Finding the biaxial strain in the (0001) plane at which AlN (wurtzite) has a desired band gap

The aim was to find the biaxial strain in the (0001) plane at which AlN (wurtzite) attained a band gap of 5.62 eV within 0.02 eV. Calculations were performed with HSE06@PBE in GPAW. The crystal structures had been relaxed with PBE before these calculations. Only the settings -1.5, -1, -0.5 and 0 % were available for the calculations.

We started at 0 % and obtained 5.39 eV.

Since the opening run at an outermost setting fell short of the target, the search continued on the one remaining side, with -1 %, which yielded 5.61 eV. This value fell within the tolerance, so the search was concluded after two runs.